This search goes through 10 crystals that contain sulfur looking for a band gap of 1.461 eV within 0.080 eV. The band gap of each candidate comes from a separate WC calculation in FLEUR. We started from structures that had been relaxed with r2SCAN.

To guide the choice, here is the known mean atomic mass of each candidate.

| candidate | mean atomic mass (u) |
|---|---|
| ZnS (zinc blende) | 49 |
| Li2MgSnS4 (Pc) | 36 |
| Ni3S4 (Fd-3m) | 43 |
| In3Te2S (P-3m1) | 105 |
| Ni2SeS (R3m) | 57 |
| HgS (rock salt) | 116 |
| Bi2SbS3 (P-3m1) | 106 |
| KScS2 (R-3m) | 37 |
| Zn3SeS2 (P3m1) | 57 |
| MgCdSeS (Pmm2) | 62 |

Among crystals that contain sulfur, a higher mean atomic mass has mostly gone with a smaller band gap in earlier results, and the search uses this to choose candidates. The first candidate is In3Te2S, and its band gap comes out at 0.000 eV. Below target. Going to a lower mean atomic mass, we calculate MgCdSeS (62 u) and get 1.497 eV. Since the value is within the tolerance, this is the crystal the search was meant to find.